Selecting from sheets that contain hydrogen by ionisation energy

Using HSE06@PBE in GPAW 26.7.0, candidates from 11 sheets that contain hydrogen are calculated one after another until one has an ionisation energy of 7.10 eV, within 0.10 eV. The structures used here were relaxed with PBE+D3(BJ) in advance.

Earlier calculations give the following band gap for the candidates.

| candidate | form | band gap (eV) |
|---|---|---|
| Mg4H2O5 | single layer | 4.2 |
| CaH2O2 | 2 layers | 5.3 |
| ZrP2H2O6 | single layer | 6.4 |
| MgH2O2 | single layer | 5.0 |
| MgZnH4O4 | 2 layers | 4.4 |
| H3OF | 2 layers | 9.1 |
| SrH4O3 | single layer | 6.1 |
| CaHBr | single layer | 5.6 |
| CaCdH4O4 | 3 layers | 4.3 |
| LiPH2O2 | single layer | 6.8 |
| AlHO2 | 2 layers | 6.1 |

Earlier results show a pattern for sheets that contain hydrogen. Those with a larger band gap mostly also have a higher ionisation energy, which guides the next pick. The search starts with MgZnH4O4, which gives 5.48 eV. To bring the value up, SrH4O3 follows, whose band gap of 6.1 eV is larger. Result: 7.20 eV. This crystal is the one looked for, found after two runs.